Among 14 crystals that contain mercury, one with a shear modulus of 8.0 GPa, within 0.7 GPa, is sought. Calculations with PET-OMat-S in UPET are run one candidate at a time. The table below shows the mean nearest-neighbour distance for each candidate. The values come from earlier calculations.

```
candidate,mean nearest-neighbour distance (Å)
ErYCdHg (F-43m),3.22
NaSrInHg (P4/mmm),3.38
ZnHgSe2 (P6_3mc),2.55
Mg3HgSe2S2 (Cmm2),2.53
Mg3Zn2Hg3Se8 (Cmm2),2.56
Cd2Hg3Te4Se (Cm),2.81
Mg3HgSe2S2 (Pmm2),2.53
Mg2Hg2Te3S (Pmm2),2.68
MnHgTe2 (R3m),2.77
Mg3HgTe3S (P3m1),2.69
Zn3Hg5SeS7 (P3m1),2.48
Mg2HgTe3 (P3m1),2.83
Be4HgTe5 (I-4),2.50
HgTe (P3_221),2.74
```

Among crystals that contain mercury, a larger mean nearest-neighbour distance mostly goes with a lower shear modulus. This follows from earlier results and guides the search.

1. First, ZnHgSe2 is calculated. The result is 19.0 GPa.
2. The result is above the target. The next choice is ErYCdHg, with a larger mean nearest-neighbour distance of 3.22 Å. It gives 25.2 GPa.
3. Against the rule of thumb, ErYCdHg gives a value further from the target. The mean nearest-neighbour distance does not tell the whole story. We continue. Since the value is too high, we move to a larger mean nearest-neighbour distance. The candidate is NaSrInHg (3.38 Å), which gives 7.3 GPa.

This crystal meets the target. The search took three runs.